### Tuning the mean nearest-neighbour distance of MoS2 (P6_3/mmc) through the biaxial strain in the (0001) plane

The task was to set the biaxial strain in the (0001) plane so that MoS2 (P6_3/mmc) had a mean nearest-neighbour distance of 2.399 Å, within 0.001 Å. Calculations with PBE+D3(BJ) in VASP answered it. The answer had to come from runs at -1.5, -1, -0.5 and 0 %. Those were the only settings allowed.

First we tried -1.5 %. That gave 2.389 Å. The current value was too low. The next step followed from the fact that stretching a crystal usually moves its atoms apart. We chose -0.5 %. It gave 2.395 Å. The linear estimate from the last two runs was about +0.17 %. The nearest setting we could use was 0 %. There the value was 2.399 Å. The result was close enough to the target of 2.399 Å. The search ended after three runs.